On the thickness of a film with (10-10) faces required for a given mean nearest-neighbour distance of CuI (wurtzite)

For CuI (wurtzite), the thickness of a film with (10-10) faces is sought at which the mean nearest-neighbour distance equals 2.5416 Å within a tolerance of 0.0030 Å. The calculations are done with SevenNet-0 in SevenNet. The settings for which runs can be made are limited to 3.6, 7.3, 10.9 and 14.5 Å. Values between or beyond these cannot be calculated.

The first run, at 3.6 Å, gives 2.5280 Å.

The first run, at the extreme setting, gave a value that was too low, which leaves only one direction open. The run at 10.9 Å comes next and yields 2.5680 Å.

The target falls between the values obtained at 3.6 Å and at 10.9 Å. A run at 7.3 Å, between these settings, gives 2.5433 Å.

The result agrees with the target of 2.5416 Å within the tolerance, so the search is complete after three runs.